**Finding the strain along [100] under uniaxial stress that gives Si3GeO8 (P2/m) a chosen volume per atom**

For Si3GeO8 (P2/m) we are looking for the strain along [100] under uniaxial stress that gives a volume per atom of 8.537 Å³, with a tolerance of 0.005 Å³. The calculations use rigid-ion Morse in LAMMPS 22 Jul 2025. Keep in mind that runs are possible only at -2.4, -1.6, -0.8 and 0 %, and at no other setting.

We begin at 0 %, which gives 8.607 Å³. The value so far is too high. We know that stretching a crystal usually gives it more volume, so the next setting should be on the side this points to. That is -1.6 %, and it gives 8.538 Å³. That falls within the tolerance, so we are done.